The aim here is a volume per atom of 12.644 Å³ for CaHfTa2O8 (P2), accurate to 0.007 Å³, and the setting to vary is the strain along [001] under uniaxial stress. All runs use PBE in VASP 6.6.1. We should keep in mind that runs can only be made at the following settings: -2.4, -1.6, -0.8 and 0 %.

The first run, at 0 %, gives 12.698 Å³. The value so far is too high. Since stretching a crystal usually gives it more volume, the next setting should lie on the side this indicates, and so we take -1.6 %, which gives 12.625 Å³. With the target between the values at -1.6 % and 0 %, we choose -0.8 %, which sits between them, and get 12.661 Å³. So the search stops short. The results for -1.6 % and -0.8 %, which are adjacent settings, bracket the target of 12.644 Å³, but neither is close enough. Of the two, -0.8 % comes nearer, at 12.661 Å³. Drawing a straight line between them, the target would be reached at about -1.18 %.

The following table gathers the runs from the preceding steps, kept in their original order.

```
strain (%)  volume per atom (Å³)
0                         12.698
-1.6                      12.625
-0.8                      12.661
```